### Setting the mean nearest-neighbour distance of CdCuAgSiTe4 (I-4) through adjustment of the biaxial strain in the (001) plane

Using VASP 6.6.1 with r2SCAN, a series of runs is made to locate the biaxial strain in the (001) plane at which the mean nearest-neighbour distance of CdCuAgSiTe4 (I-4) matches 2.6285 Å to within 0.0007 Å. Runs may be carried out at -0.8, 0, +0.8 and +1.6 %, and at no other settings.

At −0.8 %, the starting point, the result is 2.6153 Å. It is known that stretching a crystal usually moves its atoms apart. With the present value too low, the search therefore moves to +0.8 %, which returns 2.6241 Å.

Fitting a straight line to the last two results puts the target at roughly +1.60 %. The closest setting that can be used is +1.6 %, and it gives 2.6285 Å. This is within tolerance of the target, so the search ends here.